The question is at which pressure the change in volume per atom of VMoS4 (P-6m2) reaches −3.79 %, within 0.10 %. Calculations with vdW-DF-cx in SIESTA answer it. Values can be obtained at 0.5, 1, 1.5 and 2 GPa, but not in between.

The search starts at 0.5 GPa. This gives −1.13 %.

Too high a result at the end of the range leaves only one direction open. The first run gave such a result. The next run therefore uses 1 GPa. It yields −2.05 %.

By a linear estimate from the last two runs, the target lies at about 1.95 GPa. The next run is at 2 GPa, the closest setting. It gives −3.81 %.

This meets the target of −3.79 % within the tolerance. The search is complete.

For reference, the runs are listed below in the order in which they were made.

| pressure (GPa) | change in volume (%) |
|---|---|
| 0.5 | −1.13 |
| 1 | −2.05 |
| 2 | −3.81 |